## Tuning ZrTiTa2Si4 (Pmm2) to a chosen uniaxial stress by varying the strain along [010] under uniaxial stress

For ZrTiTa2Si4 (Pmm2), we look for the strain along [010] under uniaxial stress at which the uniaxial stress comes to 1.07 GPa within 0.20 GPa. All runs use MACE-MPA-0 and are done in MACE. Runs can be done at -1.5, -0.75, +0.75 and +1.5 %, but not at any setting in between or beyond.

A first calculation at -0.75 % yields -0.89 GPa. The current result is too low. Given that more stretching needs more tensile stress, the setting +1.5 % is the sensible next step, and it yields 1.95 GPa.

A straight line through the last two runs reaches the target at about +0.80 %. The nearest available setting is +0.75 %, which gives 0.97 GPa. This result is close enough, so no further runs are needed.

For reference, here are all the runs in the order they were carried out.

| strain (%) | uniaxial stress (GPa) |
|---|---|
| -0.75 | -0.89 |
| 1.5 | 1.95 |
| 0.75 | 0.97 |